# Locating the biaxial strain in the (001) plane that sets the electronic permittivity of TiO2 (P4_2/mnm)

We searched for the biaxial strain in the (001) plane at which the electronic permittivity of TiO2 (P4_2/mnm) equals 7.95 to within 0.01. All runs used PBE as implemented in VASP. No setting other than -1.5, -0.75, 0, +0.75 and +1.5 % is accessible to the calculations.

A first calculation at 0 % yielded 7.92. Since one run alone gives no direction and the value was too low, a second run followed at +1.5 %. It yielded 7.83. From the last two runs, a linear estimate puts the target at about -0.50 %. The run at the nearest setting, -0.75 %, yielded 7.97. The search ends without a suitable setting. The neighbouring settings -0.75 % and 0 % bracket the target of 7.95. Both results lie outside the tolerance. The nearer result is 7.97, obtained at -0.75 %. Linear interpolation places the target at about -0.45 %.